### Mean nearest-neighbour distance screening across crystals that contain tin

Calculations with MACE-MPA-0 in MACE, done one candidate at a time, were used to find which of 13 crystals that contain tin has a mean nearest-neighbour distance of 2.4005 Å, within 0.0300 Å.

The table lists the candidates and their mean atomic mass, which is known in advance.

```
candidate             mean atomic mass (u)
Co4GeSn (P-6m2)                       71.2
FeCu2SnSe4 (I-42m)                    77.2
Ge4SnPb3 (P-43m)                     128.9
BaSnP2O8 (C2/m)                       37.2
BaSn2PbO6 (Pm)                        67.8
Ba4TiSn3O12 (Im-3m)                   57.3
HfSiGe2Sn4O16 (Fmmm)                  45.1
HfGe2Sn (R3m)                        110.6
FeIr2Sn3 (Cmmm)                      132.7
HfSi2SnO8 (Cmmm)                      40.1
Cu4AuSn (C2)                          95.0
GeSn3O8 (I-42m)                       46.4
Si2Sn (antifluorite)                  58.3
```

Previous results for crystals that contain tin say that a higher mean atomic mass mostly means a larger mean nearest-neighbour distance, at least within this group. The search relies on that. The calculated mean nearest-neighbour distance of FeIr2Sn3, the first candidate, is 2.7014 Å. Above target, so the next candidate has a lower mean atomic mass: HfGe2Sn at 110.6 u. It gives 2.6438 Å. The result is too high. Cu4AuSn, whose mean atomic mass is 95.0 u and so lower, gives 2.6708 Å. The result for Cu4AuSn moved away from the target, against the rule of thumb, so mean atomic mass is not the only factor. Since the value is too high, a lower mean atomic mass is needed. Co4GeSn, with 71.2 u, gives 2.4146 Å. That is close enough to 2.4005 Å to be within the tolerance, so this crystal is the one sought.